The question to be answered is which of 12 point defects in crystals that contain nitrogen has a defect formation energy of 3.38 eV, within 0.30 eV. The defect formation energy is calculated for one candidate at a time with LDA in Quantum ESPRESSO 7.5. The following values of the maximum shift of a host atom are available from earlier calculations.

```
candidate  crystal structure                                                                 defect  max. shift of a host atom (Å)
SrZrN2                  R-3m                                           Sr vacancy, cell of 27 atoms                           0.11
ScAlInN3                P3m1                                    In-on-Al antisite, cell of 24 atoms                           0.10
Al2Ga2PN3               Pmm2                              N vacancy (site 2 of 3), cell of 31 atoms                           0.16
Hf2CN                  P-3m1                                      C-on-N antisite, cell of 36 atoms                           0.03
CrN                rock salt                                            N vacancy, cell of 31 atoms                           0.08
TiN                rock salt                                            N vacancy, cell of 53 atoms                           0.09
Ga4P3N                  Amm2                       Ga-on-P antisite (site 1 of 2), cell of 32 atoms                           0.11
AlBN2                  P-4m2  Al vacancy, −1.2% biaxial strain in the (001) plane, cell of 63 atoms                           0.16
Si2GeN4               P2_1/m                              N vacancy (site 2 of 4), cell of 27 atoms                           0.34
ZrSi5N8                  I-4                             Si vacancy (site 2 of 2), cell of 27 atoms                           1.09
SiGeSnN4              P2_1/m                                    Si-on-Ge antisite, cell of 28 atoms                           0.10
GaIn2N3                 P3m1                              N vacancy (site 1 of 6), cell of 35 atoms                           0.14
```

The selection is guided by earlier results for point defects in crystals that contain nitrogen, in which a larger maximum shift of a host atom mostly accompanies a higher defect formation energy.

1. The first candidate is the N vacancy in TiN, and its defect formation energy is found to be -1.00 eV.
2. A value below the target calls for a crystal with a larger maximum shift of a host atom. The choice falls on the N vacancy in Si2GeN4 (0.34 Å), which yields 5.07 eV.
3. A value above the target calls for a crystal with a smaller maximum shift of a host atom. The choice falls on the N vacancy in Al2Ga2PN3 (0.16 Å), which yields 4.14 eV.
4. Since the result exceeds the target, the next candidate should have a smaller maximum shift of a host atom. The In-on-Al antisite in ScAlInN3 is chosen (0.10 Å), and 3.31 eV is obtained.

The crystal sought has thus been found, after four runs.